Density among crystals that contain tantalum

To find which of 14 crystals that contain tantalum came to a density of 10.782 g/cm³, within 0.300 g/cm³, candidates were calculated singly in GPAW with LDA. For all candidates, the mean atomic mass was known beforehand:

```json
[
  {"candidate": "TaAs", "structure": "WC type", "mean atomic mass (u)": 127.94},
  {"candidate": "Ba2TaSbO6", "structure": "Fm-3m", "mean atomic mass (u)": 67.34},
  {"candidate": "Ca2ScTaO6", "structure": "P4/mmm", "mean atomic mass (u)": 40.21},
  {"candidate": "NaTaO3", "structure": "R3c", "mean atomic mass (u)": 50.39},
  {"candidate": "TaNbRu2", "structure": "Heusler", "mean atomic mass (u)": 119.00},
  {"candidate": "TaNbMoP3", "structure": "P-6", "mean atomic mass (u)": 77.12},
  {"candidate": "Ba2TaGaO6", "structure": "Fm-3m", "mean atomic mass (u)": 62.13},
  {"candidate": "TaAsI", "structure": "P-6m2", "mean atomic mass (u)": 127.59},
  {"candidate": "TaMnAlCo", "structure": "F-43m", "mean atomic mass (u)": 80.45},
  {"candidate": "TaAg3", "structure": "Cu3Au type", "mean atomic mass (u)": 126.14},
  {"candidate": "Ta3B2", "structure": "P4/mbm", "mean atomic mass (u)": 112.89},
  {"candidate": "Sc2TaNbO8", "structure": "P2", "mean atomic mass (u)": 40.98},
  {"candidate": "TaNbP2", "structure": "P3m1", "mean atomic mass (u)": 83.95},
  {"candidate": "TaMo5", "structure": "P2/m", "mean atomic mass (u)": 110.12}
]
```

Earlier results for crystals that contain tantalum showed that those with a higher mean atomic mass mostly had a higher density, and this guided the choice of candidates.

For the first candidate, TaAg3, the result was 12.598 g/cm³.

The value lay above the target, so TaMo5, with a lower mean atomic mass (110.12 u), followed. It gave 11.940 g/cm³.

Taking a linear estimate through the two latest results, the target corresponded to a mean atomic mass of about 81.93 u. TaMnAlCo came nearest with 80.45 u and gave 10.786 g/cm³.

The search ended here, since this was the crystal that had been sought.